This memo records a search for the biaxial strain in the (001) plane at which RuSi (CsCl type) has a mean nearest-neighbour distance of 2.555 Å, within 0.002 Å, using PBE in Quantum ESPRESSO 7.5. Runs are available only at the following settings: -1, 0, +1 and +2 %.

The search starts at 0 %, which gives 2.542 Å.

Stretching a crystal usually moves its atoms apart. With the value too low, this points to +1 % as the next setting. Result: 2.555 Å. This is within tolerance of the target, and the search ends.